Here the question is which of 16 crystals of four elements reaches a band gap of 4.84 eV, within 0.20 eV. The candidates are calculated with PBEsol in VASP, one at a time. For each candidate we already know the mean atomic mass, as the following table shows.

```
candidate	structure	mean atomic mass (u)
LaLu2AlO6	I4/m	61.18
Hg2Pb2Te3Se	Pm	159.67
MgZn4CdSe6	C2	72.67
Zn3CdCu4Ag4	Pmm2	82.85
ScInAg2S4	P222_1	62.97
ScZn4AlO7	P6_3/mmc	34.27
Li2BeSiO4	C222_1	14.37
CsNaMnF6	F-43m	36.09
BPSO3	P1	20.31
Zn2CdSe2S	I-4m2	72.20
HfTi2TaN4	Pmm2	63.90
Mg6TeSO12	R-3	24.87
MgCd2Se2S	P2_1	73.19
Sr2NbSnO6	I4/m	48.29
K4HfCO6	Imm2	36.91
La2MoN2O2	P-6m2	61.97
```

The choice is guided by earlier results for crystals of four elements. In these, a higher mean atomic mass mostly comes with a smaller band gap.

1. Our first choice is Zn2CdSe2S, and its band gap turns out to be 1.02 eV.
2. That is too low, so the next candidate should have a lower mean atomic mass: Li2BeSiO4, at 14.37 u. It gives 5.65 eV.
3. A straight line through the last two results puts the target at a mean atomic mass of about 24.49 u. Of the remaining candidates, Mg6TeSO12 comes nearest, with 24.87 u, and gives 2.83 eV.
4. A linear estimate from the two most recent results suggests a mean atomic mass of roughly 17.39 u. The closest candidate left is BPSO3, at 20.31 u, which yields 4.75 eV.

This crystal therefore meets the target, and the search stops after four runs.